The task: find the share of Au replaced by Rh that gives Au (fcc) a density of states near the Fermi level of 0.712 states/eV per atom, within 0.100 states/eV per atom. We calculate with r2SCAN in VASP 6.6.1. Only a fixed set of settings is available: 0, 25, 50, 75 and 100 %.

We begin with 75 %. This gives 1.313 states/eV per atom. This is above the target. We do not yet know the direction, so a second run at 25 % follows. It yields 0.941 states/eV per atom. The change helps, but too little. The next run goes further, to 0 %, and yields 0.304 states/eV per atom. No setting meets the target of 0.712 states/eV per atom. The settings 0 % and 25 % are neighbours, and the target lies between their results. Neither result falls within the tolerance. The closest is 25 %, with 0.941 states/eV per atom. A straight line between the two results reaches 0.712 states/eV per atom at about 16 %.